We search 12 films with (11-20) faces that contain tellurium for an electron affinity of 4.12 eV within 0.03 eV, calculating each candidate separately with PBEsol in VASP.

The following table lists the band gap for each candidate, taken from earlier calculations.

\begin{tabular}{lrrr}
\hline
candidate & crystal structure & film & band gap (eV) \\
\hline
CdPbTeS(11-20) & R3m & 4.2 Å & 1.58 \\
AlAuTe2(11-20) & P3m1 & 8.8 Å & 1.11 \\
ZnCdTeSe(11-20) & R3m & 6.5 Å & 1.54 \\
Cd4HgTe5(11-20) & R3m & 9.2 Å & 1.20 \\
Zn5Te4Se(11-20) & R3m & 6.4 Å & 1.52 \\
AgInTe2(11-20) & R3m & 8.8 Å & 0.19 \\
NaBiTe2(11-20) & R3m & 5.2 Å & 1.03 \\
Mg5TeS4(11-20) & R-3m & 3.8 Å & 1.81 \\
GeSnTeSe(11-20) & R3m & 4.2 Å & 0.79 \\
LiScTe2(11-20) & R3m & 6.9 Å & 1.07 \\
MgHgTe2(11-20) & R3m & 6.9 Å & 1.28 \\
Zn3Te2Se(11-20) & P3m1 & 6.3 Å & 1.59 \\
\hline
\end{tabular}

For films with (11-20) faces that contain tellurium, earlier results link a larger band gap to a smaller electron affinity in most cases, and the choice of the next candidate follows this trend. NaBiTe2(11-20) comes first and gives an electron affinity of 4.25 eV. That is too high, so the next candidate has a larger band gap: Cd4HgTe5(11-20), at 1.20 eV. It gives 4.00 eV. A linear estimate through the last two results gives a band gap of about 1.12 eV for the target. AlAuTe2(11-20), at 1.11 eV, comes closest among those left and yields 4.12 eV. With 4.12 eV, AlAuTe2(11-20) meets the target of 4.12 eV. The search takes three runs.